We ask which of 8 films with (110) faces that contain sulfur has a band gap of 2.07 eV, within 0.07 eV. We compute the band gap for one candidate at a time with PBEsol in GPAW 26.7.0. Previous calculations provide the mean nearest-neighbour distance for all candidates. The table below collects them.

```
candidate    crystal structure                     film  mean nearest-neighbour distance (Å)
HgS(110)           zinc blende                   16.7 Å                               2.5061
SnS2(110)                I-42d                   13.6 Å                               2.3698
PbS(110)             rock salt                    8.3 Å                               2.7199
CuBS2(110)               I-42d                    3.5 Å                               1.9172
HfSnS4(110)               Imma                    7.7 Å                               2.4413
GeS2(110)                I-42d                   13.8 Å                               2.1948
MgHgS2(110)                  –  11 Å, Hg at the surface                               2.6141
AlCuS2(110)              I-42d                    3.7 Å                               2.2155
```

Among films with (110) faces that contain sulfur, those with a larger mean nearest-neighbour distance mostly have a smaller band gap, according to earlier results. The search uses this trend. We compute MgHgS2(110) first and obtain 0.00 eV. The result is too low. We therefore pick a crystal with a smaller mean nearest-neighbour distance: CuBS2(110), at 1.9172 Å. It gives 2.10 eV. The search is complete after two runs, as this crystal meets the target within the tolerance.